A survey of crystals of three elements for a chosen elastic constant C11

The question here is which of 15 crystals of three elements has an elastic constant C11 of 42.0 GPa, within 10.0 GPa, with the elastic constant C11 calculated for one candidate at a time at the MACE-MPA-0 level in MACE. Previous calculations have established the mean nearest-neighbour distance for each candidate, and the table that follows gathers these results.

```
candidate	mean nearest-neighbour distance (Å)
AlInBi2 (R-3m)	3.0158
Cd2AgAu (Heusler)	2.9285
In2Ni3Au (P-3m1)	2.6466
Mg2Zn3Se5 (R3m)	2.5181
CdZnS2 (I-42d)	2.4159
Sr3GeSe (P3m1)	3.1416
GaB3As4 (P3m1)	2.1348
Fe3Co2Cu7 (P-4m2)	2.5148
TiNb2N3 (P-6m2)	2.1953
Pd4SiGe (P-6m2)	2.5692
Zr6NbN7 (R-3m)	2.2876
Mg2SnO4 (spinel)	2.0239
FeNi2Pd (P4/mmm)	2.6037
Al3CuAg (P3m1)	2.5234
Ru8Si7Ge (R3)	2.4137
```

Earlier results for crystals of three elements show that those with a larger mean nearest-neighbour distance mostly have a lower elastic constant C11, and this trend guided the choice of candidates. The search starts with Zr6NbN7, for which the calculation gives 403.6 GPa. Too high a result leads next to Sr3GeSe, whose mean nearest-neighbour distance of 3.1416 Å is larger, and the calculation gives 41.0 GPa. This crystal is therefore the one that was sought, and the search ended there.